### Which pressure gives MgGa6Ir6 (P6/mmm) the lattice parameter a I want

Goal: a lattice parameter a of 5.2697 Å for MgGa6Ir6 (P6/mmm), within 0.0060 Å, by adjusting the pressure. Calculations: PBEsol, VASP. I have 0, 4, 8 and 16 GPa to choose from when setting up runs, and nothing in between.

Starting at 0 GPa, I get 5.3993 Å. The result so far is too high. Since pressure usually shortens the lattice parameters, I moved to 4 GPa, which gives 5.3632 Å. From a linear estimate over the last two runs, the target should be near 14.4 GPa. The nearest setting I can use is 16 GPa: 5.2725 Å. That is close enough to 5.2697 Å, so I ended the search here.